# Strain along [111] under uniaxial stress and the mean nearest-neighbour distance of W (bcc): locating a target value

Find the strain along [111] under uniaxial stress for which the mean nearest-neighbour distance of W (bcc) equals 2.707 Å, within 0.003 Å. The calculations use SCAN+rVV10 and run in VASP 6.6.1. Only the following settings can be computed: -2.25, -1.5, -0.75 and 0 %.

The first run is at 0 %. It gives 2.727 Å.

We have a value that is too high. It is known that stretching a crystal usually moves its atoms apart. This points to −0.75 % as the next setting. That run gives 2.707 Å.

This value is close enough to the target of 2.707 Å. The search stops here.